The task is to find the strain along [001] under uniaxial stress that brings the transverse strain of HfTi3O8 (C2/m) to 0.292 %. A deviation of up to 0.060 % is accepted. We use r2SCAN in the unnamed code. The calculations can be done at -1.5, -0.75, +0.75 and +1.5 % only.

A first run at +1.5 % gives -0.562 %.

The value so far is too low. It is known that a crystal that is stretched in one direction usually shrinks across it. The next run therefore used +0.75 % and gave -0.282 %.

A straight line through the last two runs reaches the target at about -0.79 %. The nearest available setting is -0.75 %. It gives 0.275 %.

This matches the target within the tolerance, so the search ends after three runs.

The runs are collected below in the order in which they were done.

| strain (%) | transverse strain (%) |
|---|---|
| 1.5 | -0.562 |
| 0.75 | -0.282 |
| -0.75 | 0.275 |